# Locating the biaxial strain in the (001) plane that yields a desired band gap for YSc2In2N5 (Imm2)

The aim is a band gap of 2.04 eV (tolerance 0.01 eV) for YSc2In2N5 (Imm2), to be reached by varying the biaxial strain in the (001) plane. Calculations use HSE06 in the unnamed code. Before the calculations, each crystal structure was relaxed with r2SCAN. Runs can be carried out only at -2, -1, 0, +1 and +2 %, with no intermediate settings.

At -1 %, the initial calculation yields 1.99 eV.

The value is too low. To learn which way to move, a second run at 0 % is made, giving 2.04 eV.

The result is close enough to the target of 2.04 eV, so no further runs are needed.